This memo describes a search for the pressure at which BaSrTiSnO6 (Pmmm) has a mean nearest-neighbour distance of 2.1714 Å, with a tolerance of 0.0020 Å. The calculations use PBE in VASP 6.6.1. Only the following settings can be evaluated: 0, 2.5, 5 and 7.5 GPa.

The first run, at 5 GPa, gives 2.1491 Å.

At this stage the result is too low. It is known that pressure usually brings the atoms closer together. The search therefore moves to 0 GPa, where the value is 2.1711 Å.

This satisfies the tolerance, and the search is concluded.